Question: what strain along [001] under uniaxial stress gives Zr2HfN3 (Cm) a volume per atom of 11.599 Å³, within 0.010 Å³? Runs at several settings with PBEsol in the unnamed plane-wave code answer it. Only the following settings can be run: -1.2, 0, +1.2 and +2.4 %.

Starting at 0 %, the value comes out as 11.661 Å³.
The value so far is too high. Since stretching a crystal usually gives it more volume, the next setting should lie on the side that corrects this, so the next run uses −1.2 %. It gives 11.600 Å³.
The result falls within the tolerance. No further runs are needed.